An effective electron mass of 0.177 mₑ, to within 0.010 mₑ, is wanted from among 8 crystals of three elements. The effective electron mass is worked out in FLEUR with WC, one crystal at a time. The structures had been relaxed beforehand with LDA.

Each candidate has a known minimum direct gap from earlier calculations. They are as follows.

<table>
<tr><th>candidate</th><th>minimum direct gap (eV)</th></tr>
<tr><td>Al3AsP2 (P3m1)</td><td>2.41</td></tr>
<tr><td>Sc4InN5 (R-3m)</td><td>1.33</td></tr>
<tr><td>SiCO4 (Cmmm)</td><td>2.25</td></tr>
<tr><td>Na2Cd3Te4 (P-43m)</td><td>1.01</td></tr>
<tr><td>MgSnO3 (R-3)</td><td>3.10</td></tr>
<tr><td>ZrTiO4 (I-4m2)</td><td>2.59</td></tr>
<tr><td>Zn6SnO8 (Fm-3m)</td><td>1.21</td></tr>
<tr><td>ZrGeO4 (Pmmn)</td><td>1.34</td></tr>
</table>

Earlier results for crystals of three elements show that those with a larger minimum direct gap mostly have a larger effective electron mass. This guides the choice here, though the rule is drawn from crystals of three elements only. For Na2Cd3Te4, the first candidate, the effective electron mass is 0.101 mₑ. That is too low, so next comes a crystal with a larger minimum direct gap: ZrGeO4, at 1.34 eV. It gives 0.285 mₑ. Joining the last two points with a straight line gives a minimum direct gap near 1.15 eV. Zn6SnO8, with 1.21 eV, is nearest among the rest and gives 0.215 mₑ. The search stops here without a result. The target was 0.177 mₑ. Going by the rule and the values gathered, the minimum direct gap should lie between 1.01 eV and 1.21 eV, yet no candidate still to be tried falls within those bounds. Zn6SnO8 came closest, at 0.215 mₑ.